### Data on BaCaLuAsO6 (P4_2/mmc): band gap versus biaxial strain in the (001) plane

Calculations with PBE in VASP were used to determine at which biaxial strain in the (001) plane the band gap of BaCaLuAsO6 (P4_2/mmc) comes to 2.762 eV, within 0.020 eV. Runs are available at -1, 0, +1 and +2 % and at no other settings, which means the setting in question can only be one of these.

The search begins at -1 %, where the result is 3.237 eV. The first run sat at one end of the available settings, and its value came out too high. That left settings on one side only, so the search moved to 0 %, which gave 3.094 eV. A straight line through the last two runs reaches the target at about +2.3 %, so the nearest available setting, +2 %, is taken next and gives 2.775 eV. Since the value is within the tolerance, the search ends at this run, having used three runs in total.